Candidates: 11 films with (11-20) faces. Target ionisation energy: 6.1 eV, within 0.1 eV. Method: LDA in SIESTA 5.4.2, one candidate at a time. The structures were relaxed beforehand with PBEsol.

Earlier calculations give the band gap of each candidate:

| candidate | crystal structure | film | band gap (eV) |
|---|---|---|---|
| Si2GeSn(11-20) | R3m | 8.1 Å, H-capped | 1.10 |
| Al2GaIn2As5(11-20) | R3m | 8.3 Å | 1.10 |
| CaAlAs(11-20) | P3m1 | 9.9 Å | 0.34 |
| AlGaAsN(11-20) | P3m1 | 7.0 Å | 0.96 |
| In5As3P2(11-20) | R3m | 8.5 Å | 1.06 |
| AlBAsN(11-20) | R3m | 9.8 Å | 0.70 |
| Zn5Se2S3(11-20) | R3m | 5.8 Å | 2.75 |
| AlGaInAs3(11-20) | P3m1 | 8.2 Å | 1.10 |
| InN(11-20) | wurtzite | 3.5 Å | 1.25 |
| Zn2Cd3Se2S3(11-20) | R3m | 6.1 Å | 1.95 |
| AlGaIn2Sb4(11-20) | P3m1 | 4.5 Å | 1.41 |

Earlier results cover films with (11-20) faces. In these, the ionisation energy is mostly higher where the band gap is larger. The search uses this as a guide. First up: AlBAsN(11-20), with a calculated ionisation energy of 4.9 eV. That is too low. The next candidate has a larger band gap: Zn2Cd3Se2S3(11-20), at 1.95 eV. It gives 6.1 eV. This crystal fits the requirement. No further candidates are needed.